To find the strain along [110] under uniaxial stress that brings the minimum direct gap of LaLuAl2O6 (I-42m) to 3.759 eV (within 0.009 eV), I ran a series of PBEsol calculations with VASP 6.6.1. The crystal structures were relaxed beforehand with PBE, not with the method used for these values. The choice is limited to -2, -1, 0, +1 and +2 %, so any answer has to be one of those.

At 0 % the result is 3.779 eV. Too high, but a single run doesn't show the trend. A second run at −1 % gives 3.736 eV. So the search finishes without a setting that works. The target 3.759 eV lies between the values for the adjacent settings −1 % and 0 %, and neither is within tolerance. 0 % is the nearer of the two at 3.779 eV. Drawing a straight line between them gives an estimate of about −0.5 %.